The task is to find, among 11 crystals that contain gallium, one with a band gap of 1.0 eV, give or take 0.1 eV. Each candidate is calculated in turn with AM05 in VASP 6.6.1. A separate method, PBEsol, was used to relax the structures first. For every candidate, the mean atomic mass is already known:

| candidate | structure | mean atomic mass (u) |
|---|---|---|
| Ga2PN | Cm | 46.11 |
| Rb4VGaF12 | P-3m1 | 38.36 |
| ScAl3Ga2N6 | Cm | 29.12 |
| GaInSb2 | R3m | 107.02 |
| AlGaO3 | R32 | 28.94 |
| AlGa2BAs2N2 | Pm | 44.39 |
| Y3ScGa2N6 | Cm | 44.60 |
| AlGaIn2O6 | R3 | 42.23 |
| ScGaN2 | R-3m | 35.67 |
| AlGa2BN4 | Cm | 29.16 |
| Li4GaIn2As | R-3m | 50.26 |

Among crystals that contain gallium, a higher mean atomic mass usually goes with a smaller band gap. The search uses this as a guide.

First up is Y3ScGa2N6, with a result of 1.8 eV. This is above the target. A candidate with a higher mean atomic mass should help, and Li4GaIn2As has one, at 50.26 u. Its result is 0.0 eV. Drawing a straight line through the last two results suggests a mean atomic mass of about 47.12 u. Next is Ga2PN, which comes nearest with 46.11 u. It returns 0.0 eV. The search ends here without a match. Judging by the results so far and the rule that guided the search, the wanted crystal should have a mean atomic mass between 44.60 u and 46.11 u. None of the untried candidates falls in that range. The closest result came from Y3ScGa2N6, with 1.8 eV.